The aim is to find the pressure at which the mean nearest-neighbour distance of AlGaIn2O6 (R3) reaches 1.9670 Å, within 0.0010 Å. This is determined by calculations with PBE in the unnamed plane-wave code. Runs can be carried out at 0, 2.5, 5, 7.5 and 10 GPa only.

Starting at 7.5 GPa, the value obtained is 1.9524 Å. The present value is too low. As pressure usually brings the atoms closer together, the appropriate next setting is 5 GPa. The calculation at this setting gives 1.9595 Å. A straight line through the last two runs reaches the target at about 2.4 GPa. The nearest available setting is 2.5 GPa, which gives 1.9667 Å. This value agrees with the target of 1.9670 Å within the tolerance, so no further run is required.